Selecting among crystals of four elements by band gap

Which of 12 crystals of four elements has a band gap of 3.7 eV, within 0.2 eV? The candidates were calculated one at a time with HSE06@PBE in GPAW 26.7.0 to answer this. The geometries were taken from an earlier relaxation with PBE. The following table gives the known mean atomic mass of each candidate.

| candidate | mean atomic mass (u) |
|---|---|
| Cd2ClOF (Cmme) | 59.05 |
| Ag2P2Te3S3 (Cm) | 75.67 |
| KNa7B4O10 (P1) | 18.33 |
| ZrTa2HgO8 (Cm) | 65.14 |
| ZnIn2GeO6 (R-3) | 46.36 |
| Li2HfWO6 (C2) | 47.22 |
| KHf2BiO6 (C2/m) | 70.11 |
| CdHOF (P6_3mc) | 37.10 |
| Cs2CaZnBr6 (Fm-3m) | 85.07 |
| Li2TaNbO6 (C2) | 38.37 |
| CsRbMg2F6 (P-6m2) | 38.10 |
| Cs2ZrWCl6 (P-3m1) | 75.36 |

For crystals of four elements, previous results indicate that the band gap is mostly smaller when the mean atomic mass is higher, and the search made use of this.

ZrTa2HgO8 is taken first, and its band gap comes to 3.3 eV. The value is too low, which points to a crystal with a lower mean atomic mass, and Cd2ClOF, whose mean atomic mass is 59.05 u, yields 2.3 eV. The value for Cd2ClOF runs counter to the rule of thumb and moves away from the target, so the mean atomic mass alone does not settle the matter, and the search continues. To raise the value, the search moves to a lower mean atomic mass and takes ZnIn2GeO6 (46.36 u), which gives 2.7 eV. As the result falls short of the target, CdHOF, with a lower mean atomic mass of 37.10 u, is calculated next and gives 3.8 eV. This is the crystal the search was looking for, so no further candidates were examined.